# Debye temperature screening across crystals of two elements

Among 10 crystals of two elements, a crystal with a Debye temperature of 223.0 K ± 10.0 K is sought. Candidates are calculated one by one with PBE in VASP. The following table gives the mean atomic mass, known beforehand, for every candidate.

| candidate | mean atomic mass (u) |
|---|---|
| InAs (Pa-3) | 94.9 |
| WMo (CsCl type) | 139.9 |
| MgAl (R-3m) | 25.6 |
| RbF (P6_3/mmc) | 52.2 |
| SiO2 (C222_1) | 20.0 |
| HgSe (wurtzite) | 139.8 |
| OsO3 (ReO3 type) | 59.6 |
| SrO (rock salt) | 51.8 |
| NbNi3 (Cu3Au type) | 67.2 |
| PdRu (P4/mmm) | 103.7 |

The selection uses a trend seen in earlier results for crystals of two elements: a higher mean atomic mass mostly comes with a lower Debye temperature.

1. First, MgAl is calculated, giving 438.1 K.
2. The value is above the target. The next candidate, InAs, has a higher mean atomic mass (94.9 u) and gives 228.8 K.

This crystal satisfies the tolerance for the target value 223.0 K, which ends the search after two runs.